To find out which strain along [100] under uniaxial stress brought the density of W2Mo3 (C2/m) to 13.87 g/cm³ (within 0.01 g/cm³), I did a series of calculations in VASP with r2SCAN. Runs were possible at -1.5, -0.75, 0, +0.75 and +1.5 % and at no other settings.

I started at 0 %, which gave 13.78 g/cm³. With the result too low, I used the fact that stretching a crystal usually lowers its density to pick the side of the next step. -0.75 % gave 13.82 g/cm³. A straight line through the last two runs reached the target at about -1.69 %. The nearest available setting was -1.5 %, which gave 13.87 g/cm³. That was within the tolerance of the target, so the search stopped there.